## W2Mo2Se5S3 (P3m1): finding the right biaxial strain in the (0001) plane for a target density

So for W2Mo2Se5S3 (P3m1), we're looking for the biaxial strain in the (0001) plane where the density comes out at 7.77 g/cm³, within 0.02 g/cm³. The runs are MACE-MPA-0+D3(BJ), done in MACE. Runs are possible at -3, -2, -1 and 0 %. That's the full list.

First run: 0 %. Result: 7.45 g/cm³. Our value is too low. Because stretching a crystal usually lowers its density, the next step is -2 %. It gives 7.67 g/cm³. A linear estimate from the last two runs says about -2.9 %. Closest available is -3 %. It gives 7.78 g/cm³. That is inside the tolerance. We end the search after three runs.